Control of the maximum atomic spin moment of TaCo5IrMo (Amm2) by the biaxial strain in the (001) plane

Calculations with PBE in SIESTA 5.4.2 locate the biaxial strain in the (001) plane at which the maximum atomic spin moment of TaCo5IrMo (Amm2) comes to 0.62 μB, accepting a deviation of 0.01 μB. We compute this quantity only at 0, +1, +2 and +3 %.

A first calculation at +3 % gives 0.86 μB. Because the first run sits at an extreme setting and its value exceeds the target, every remaining candidate lies on one side. The next run uses +2 % and yields 0.78 μB.

Drawing a straight line through the two latest results places the target at about 0.0 %. At the nearest setting, 0 %, we find 0.63 μB. This result lies within the tolerance, and the search ends.